VSnSe2S2 (P3m1): the biaxial strain in the (0001) plane needed for a wanted maximum atomic spin moment

Question: what biaxial strain in the (0001) plane gives VSnSe2S2 (P3m1) a maximum atomic spin moment of 1.160 μB, within 0.004 μB? The runs below use rev-vdW-DF2 as implemented in VASP 6.6.1. The settings I can compute are limited to -1.6, -0.8, 0, +0.8 and +1.6 %.

Run one, at 0 %: 1.177 μB. That is too high, and one run does not show which way to go, so I try -1.6 %. It gives 1.150 μB.

Fitting a straight line to the last two runs, I expect the target near -1.01 %. The run at -0.8 %, the nearest option, gives 1.162 μB. That is within the tolerance, so the search ends here.